# Which biaxial strain in the (0001) plane gives the wanted density for SiC (P6_3mc)

This search looks for the biaxial strain in the (0001) plane that gives SiC (P6_3mc) a density of 3.22 g/cm³. The tolerance is 0.01 g/cm³. Each run uses PET-OMAD-S in UPET. Settings are fixed in advance. They are -3.6, -2.4, -1.2 and 0 %, and runs are possible at these only.

The first run is at -3.6 %. It gives 3.43 g/cm³. The value so far is too high. It is known that stretching a crystal usually lowers its density. The next setting is therefore -1.2 %. It gives 3.29 g/cm³. A linear estimate from the last two runs points to about 0.0 %. The closest setting that can be used is 0 %. The result there is 3.22 g/cm³. That is close enough to 3.22 g/cm³. No further runs are needed.